**Biaxial strain in the (100) plane as a handle on the band gap of Ga2O3 (C2/m)**

I looked for the biaxial strain in the (100) plane that brings the band gap of Ga2O3 (C2/m) to 1.73 eV, within 0.01 eV, using PBE in Quantum ESPRESSO 7.5. Keep in mind that runs are only possible at 0, +1.5, +3 and +4.5 %, so the answer has to be one of those settings.

At +1.5 %, the first calculation comes out at 1.91 eV. Too high. With only one point it isn't clear which way to move, so I tried 0 % next and got 2.01 eV. A straight-line fit to the last two runs points to about +4.2 %. The nearest setting is +4.5 %, with a result of 1.73 eV. That's within the tolerance, so the search is done.